The question was which of these 11 crystals of space group I-42m has a formation energy of −2.2829 eV/atom, give or take 0.0800 eV/atom. I ran the candidates one by one with r2SCAN in GPAW 26.7.0.

Earlier calculations give the volume per atom for each candidate:

\begin{tabular}{lr}
\hline
candidate & volume per atom (Å³) \\
\hline
CdAu2GeTe4 & 31.508 \\
KNb2BiO6 & 12.893 \\
ZrCdCu2Se4 & 24.544 \\
In4As3P & 27.645 \\
CdAu2SnS4 & 24.270 \\
NaLaHf2O6 & 13.335 \\
Li2MgGeSe4 & 24.137 \\
TiCdCu2Se4 & 23.331 \\
NaAlCd2Te4 & 34.575 \\
CaZn3O4 & 12.945 \\
AlCd2AgTe4 & 32.762 \\
\hline
\end{tabular}

Earlier results help here. For crystals of space group I-42m, those with a larger volume per atom mostly show a higher formation energy. So the volume per atom guides the search.

1. I started with CaZn3O4, which gave −1.9446 eV/atom.
2. Too high. Next was KNb2BiO6, with a smaller volume per atom of 12.893 Å³. The result was −2.3018 eV/atom.

This one fits, so I stopped here.